### A search through crystals that contain barium for a specific maximum zone-centre phonon frequency without LO shift

We have 12 crystals that contain barium and want the one whose maximum zone-centre phonon frequency without LO shift is 197.79 cm⁻¹, give or take 20.00 cm⁻¹. Each candidate is calculated separately with PBE in VASP. Here are the bulk moduli of the candidates, taken from calculations done before:

\begin{tabular}{lrr}
\hline
candidate & structure & bulk modulus (GPa) \\
\hline
Ba2SrTi3O9 & P3m1 & 102.8 \\
CsBa2AsCl2 & P-6m2 & 20.6 \\
BaGaAgF6 & P312 & 49.6 \\
Ba2Sn3PbO9 & P4/mmm & 137.7 \\
Ba2HfTiO6 & Fm-3m & 160.8 \\
Ba2NbAlO6 & P4/mmm & 151.0 \\
BaSrF4 & R-3m & 58.9 \\
BaTiO3 & R3m & 94.7 \\
BaZnNF & P4/nmm & 70.2 \\
Ba2O3 & I4\_1md & 55.2 \\
BaMgTe4 & P2\_1/c & 28.0 \\
BaMg2As2 & P-3m1 & 45.1 \\
\hline
\end{tabular}

What helps in picking candidates is that, for crystals that contain barium, earlier results mostly pair a higher bulk modulus with a higher maximum zone-centre phonon frequency without LO shift. Starting with Ba2NbAlO6, the result is 642.47 cm⁻¹. The result is above the target, so I moved to a crystal with a lower bulk modulus, namely BaSrF4 (58.9 GPa). That gives 292.08 cm⁻¹. The linear estimate through the last two runs is a bulk modulus near 34.1 GPa. The best match left is BaMgTe4, with 28.0 GPa, giving 206.95 cm⁻¹. So this crystal is the one, found after three runs.